At which number of layers does the minimum direct gap of SnS2 (CdI2 type) come to 1.555 eV, within 0.002 eV? Calculations with LDA in GPAW are used to answer this. Each structure had first been relaxed with PBE+D3(BJ). Calculations are available only at the following settings: 1, 2, 3 and 4 layers.

Starting at 1 layer, the result is 1.667 eV. The first run was made at a setting at one end of the range, and its value was too high, so only settings on one side remain. The next run therefore uses 3 layers, which gives 1.555 eV. This is within the tolerance, and the search ends after two runs.